## Screening crystals that contain sodium by band gap

In this exercise, the band gap of 9 crystals that contain sodium is calculated one at a time with G0W0@PBEsol in VASP until one comes within 0.200 eV of 2.459 eV. Before these calculations, the structures had been relaxed with another method, PBEsol.

The mean atomic mass of each candidate is already known and is listed below:

| candidate | structure | mean atomic mass (u) |
|---|---|---|
| Na3CaYSe4 | P-43m | 57 |
| NaAgF2 | P4/mmm | 42 |
| NaSrP | P-62m | 47 |
| Na2CaOF2 | P4/mmm | 23 |
| Na2GeO3 | Cmc2_1 | 28 |
| NaHF2 | R-3m | 15 |
| NaCoO2 | R-3m | 28 |
| BaNaP | P-62m | 64 |
| NaLaTi2O6 | P4/mmm | 35 |

Earlier results for crystals that contain sodium show that those with a higher mean atomic mass mostly have a smaller band gap, and this guides the choice. As a first candidate, NaLaTi2O6 gives 3.555 eV. Since the result is too high, we pick a crystal with a higher mean atomic mass, namely NaAgF2 (42 u), and get 2.419 eV. That is within the tolerance, so this crystal is the answer, found after two runs.